### Mg4ZnO5 (R-3m): adjusting the biaxial strain in the (10-10) plane to reach a given volume per atom

The task is to find the biaxial strain in the (10-10) plane at which Mg4ZnO5 (R-3m) has a volume per atom of 9.86 Å³, to within 0.04 Å³, using calculations with SevenNet-l3i5+D3(BJ) in SevenNet 0.13.0. For this task, the runs have been set up at -3, -1.5, 0, +1.5 and +3 % and at no other settings.

We begin with a run at 0 %, which gives 9.44 Å³.
Our current result is too low, and we know that stretching a crystal usually gives it more volume. This tells us which side of the range to search, and the next run, with +3 %, gives 9.84 Å³.
That is close enough to the target of 9.86 Å³, and the search stops after two runs.